Here I look among 12 crystals of space group P3m1 for one with a formation energy of -1.6042 eV/atom within 0.0600 eV/atom, calculating each candidate in turn with PBE in VASP.

For every candidate the mean atomic mass is known beforehand:

```
candidate   mean atomic mass (u)
Zn2Cd2TeS3                 72.42
GaInAs2                    83.60
Al3CuIr                    67.34
LaScAl2O6                  33.38
AgSbSe2                    96.89
Li3Au5                    125.71
ZnInNiAs                   78.45
MgZnCdO3                   41.68
Ta2GeSn                   138.31
K2Pb2SbP                  107.55
FeCuTeO                    65.75
HfTiSnN3                   64.51
```

Earlier results for crystals of space group P3m1 show that those with a higher mean atomic mass mostly have a higher formation energy. I use this to choose the next candidate.

My first choice is GaInAs2, which gives -0.2534 eV/atom. Too high. I move to a lower mean atomic mass and choose LaScAl2O6 (33.38 u), which gives -2.7648 eV/atom. Linear estimate: a mean atomic mass of about 56.59 u. Among the remaining crystals HfTiSnN3 is closest, with 64.51 u, and I find -1.0113 eV/atom. The value is too high, so the next candidate is MgZnCdO3, with a lower mean atomic mass of 41.68 u. It yields -1.6399 eV/atom. This crystal is the answer, and I need no further candidates.